For YScAlN3 (Imm2), we look for the pressure that brings the lattice parameter a to 3.122 Å, allowing a deviation of 0.003 Å, and we do so by running PBEsol calculations in Quantum ESPRESSO. The only settings at which we can run the calculation are 0, 4, 8 and 12 GPa.

At 12 GPa, the first calculation gives a value of 3.089 Å. We know that pressure usually shortens the lattice parameters. With the current value too low, this points us toward 8 GPa, and the run there gives 3.106 Å. If we draw a straight line through the last two results, it meets the target at roughly 4.2 GPa. We therefore run at 4 GPa, the closest setting available, and obtain 3.123 Å. This meets the target of 3.122 Å within the tolerance, which brings the search to an end.